For CaHfO3 (cubic perovskite), the pressure giving a band gap of 3.69 eV within 0.01 eV is located with PBEsol calculations in GPAW. The settings available for runs are limited to 0, 3, 6, 9 and 12 GPa.

At 0 GPa, a value of 3.60 eV is obtained. With the end of the range already tried and found too low, the remaining settings all lay on one side. Of these, 3 GPa was chosen next. It gave 3.63 eV. From a straight line through the last two results, the target is expected at about 9.0 GPa. The run at 9 GPa, the nearest possible, gives 3.67 eV. The linear estimate based on the last two runs is 12.0 GPa. Taking the nearest available setting, 12 GPa, yields 3.69 eV. This is within the tolerance, and the search ends.